**Selection of crystals that contain tantalum by maximum zone-centre phonon frequency without LO shift**

Which of 12 crystals that contain tantalum has a maximum zone-centre phonon frequency without LO shift of 396.08 cm⁻¹, within 20.00 cm⁻¹? The maximum zone-centre phonon frequency without LO shift is calculated for one candidate at a time with PET-OMat-S in UPET.

For each candidate, the mean nearest-neighbour distance is known from earlier calculations. The values follow.

```
candidate	structure	mean nearest-neighbour distance (Å)
TaSi5Ge3C3	Pm	2.06
Ta2NbSi2Ge4	C222	2.63
TiTaNbSi6	P2	2.57
Ta2NbMo2C5	I4/mmm	2.20
TaWMo2Si8	Cmm2	2.63
TaNbCoRu5	Pmm2	2.70
NaLaTaFeO6	F-43m	2.11
TaAgIr2	Heusler	2.75
TaNb5C6	Amm2	2.28
TaNiSi2	I4/mmm	2.59
Ta2Nb3CN4	Amm2	2.24
TaW6Mo	R-3m	2.74
```

Within crystals that contain tantalum, the maximum zone-centre phonon frequency without LO shift is mostly lower where the mean nearest-neighbour distance is larger. Earlier results show this trend. It guides which candidate comes next.

First candidate: Ta2Nb3CN4, with a maximum zone-centre phonon frequency without LO shift of 640.14 cm⁻¹. This is too high. A crystal with a larger mean nearest-neighbour distance is next: TiTaNbSi6, with 2.57 Å. It gives 394.46 cm⁻¹. This crystal is the one sought. The search ends.